### Finding the biaxial strain in the (001) plane that gives In3As2P (Imm2) the wanted strain normal to the plane

At what biaxial strain in the (001) plane does the strain normal to the plane of In3As2P (Imm2) come to -1.0 %, within 0.2 %? This is settled by calculations with SIESTA using PBEsol. It should be kept in mind that the available settings are limited to -1.6, -0.8, +0.8 and +1.6 %.

At +1.6 %, the initial calculation yields -1.8 %. The result so far was too low, and since a crystal that is stretched in a plane usually gets thinner across it, the next run used -0.8 %, which gave 0.9 %. The last two results, joined by a straight line, point to a setting of about +0.89 %. The nearest one, +0.8 %, gives -0.9 %. As this result falls within the tolerance around the target of -1.0 %, the search stopped at this point.